# Tuning the minimum direct gap of GaAlSb2 (Cm) through the shear strain between [100] and [010]

The aim here is to find the shear strain between [100] and [010] at which GaAlSb2 (Cm) has a minimum direct gap of 0.44 eV, to within 0.01 eV, using PBE in GPAW. Runs are only possible at the following settings: 0, +2.25, +4.5 and +6.75 %.

The first run, at 0 %, gives 0.50 eV. With the first run already at an end of the range and its value too high, there was just one direction left to go. Moving that way to +4.5 % gave 0.37 eV. A linear estimate from the last two results puts the target near +2.1 %. We therefore run at +2.25 %, the closest available setting, and obtain 0.44 eV. The result falls within the tolerance, which completes the search in three runs.